Using SIESTA with LDA, we change the strain along [001] under uniaxial stress for ZrPdSe4 (P2/m) until its uniaxial stress lies within 0.1 GPa of −0.6 GPa. Only -2.4, -1.2, +1.2 and +2.4 % are available as settings for the runs.

We start at −2.4 % and obtain −1.4 GPa. The value so far is too low. Since more stretching needs more tensile stress, the next setting is −1.2 %, which gives −0.7 GPa. The result is close enough to −0.6 GPa, and the search ends here.